## Finding a target elastic constant C12 among crystals with the wurtzite structure

The goal is an elastic constant C12 of 31.3 GPa, with a tolerance of 0.7 GPa. We go through 9 crystals with the wurtzite structure one at a time and calculate the elastic constant C12 with PBE+D3 in GPAW. The following table lists the volume per atom for each candidate, taken from earlier calculations.

```
candidate  volume per atom (Å³)
AlAs                      23.18
ZnS                       19.50
CdTe                      34.46
CdSe                      28.37
GaAs                      23.49
AlSb                      29.53
ZnTe                      28.30
GaSb                      29.30
InSb                      35.15
```

Among crystals with the wurtzite structure, a larger volume per atom mostly goes with a lower elastic constant C12, according to earlier results. The search uses this to choose among the candidates. The search begins with GaAs. Its elastic constant C12 comes out at 44.1 GPa. This is too high, so the next candidate has a larger volume per atom: AlSb, at 29.53 Å³. It gives 36.2 GPa. A linear estimate from the last two results points to a volume per atom near 33.28 Å³. The closest remaining candidate is CdTe, at 34.46 Å³, and it yields 33.8 GPa. Since the value is too high, the next choice is InSb, with a larger volume per atom of 35.15 Å³. The calculation returns 31.1 GPa. With this result, the crystal matches the target, and the search finishes.